For Cd4TeS3 (P3m1), we search for the biaxial strain in the (0001) plane that brings the mean nearest-neighbour distance to 2.5735 Å within 0.0010 Å. Each run is an r2SCAN calculation in VASP 6.6.1. The choice is limited to -3.6, -2.4, -1.2 and 0 %. Runs at other settings are not possible.

Our starting point is 0 %, which gives 2.5798 Å.

The result so far is too high, and stretching a crystal usually moves its atoms apart. On that basis the search continues with -2.4 %, which returns 2.5655 Å.

A linear estimate from the last two runs puts the target near -1.1 %. We run at -1.2 %, the closest setting available, and get 2.5730 Å.

Since this is within the tolerance, we stop here.

The table below lists all of the runs described above, in the order in which they were made.

```
strain (%)  mean nearest-neighbour distance (Å)
0                                        2.5798
-2.4                                     2.5655
-1.2                                     2.5730
```